Among 9 crystals of space group R-3m, one with a maximum zone-centre phonon frequency without LO shift of 1024.31 cm⁻¹ within 10.00 cm⁻¹ is sought. PET-OMat-S calculations in UPET treat one candidate at a time. The candidates and their mean atomic masses, known in advance:

```
candidate  mean atomic mass (u)
Al2Cu5Rh                     59
Cu3Ru                        73
Ge2Pb3S5                     93
ZrSiS4                       41
GaInN2                       53
Fe4Ni2Cu                     58
InCuO2                       53
InBN2                        38
V2O5                         26
```

Within crystals of space group R-3m, earlier data link a higher mean atomic mass with a lower maximum zone-centre phonon frequency without LO shift in most cases. This guides the choice, and the rule is not applied beyond crystals of space group R-3m. A first calculation for InCuO2 yields 627.18 cm⁻¹. Too low: the search moves to a lower mean atomic mass, choosing V2O5 (26 u). The result is 1023.16 cm⁻¹. This matches the target of 1024.31 cm⁻¹ within the tolerance, so the crystal is the one looked for.